We want to know at which thickness of a film with (10-10) faces the band gap of ZnTe (wurtzite) comes to 2.631 eV, allowing a deviation of 0.030 eV. Calculations with HSE06@PBE in GPAW give the answer. Before these calculations, the structures had been relaxed with another method, PBEsol. Keep in mind that the settings are fixed in advance. Only 3.7, 7.4, 11.1 and 14.8 Å can be used.

The first run, at 14.8 Å, gives 2.478 eV.

The first run used a setting at one end of the range, and its value came out too low. Only settings on one side remain, so the next run uses 7.4 Å. It gives 2.634 eV. This meets the tolerance, and the search finishes.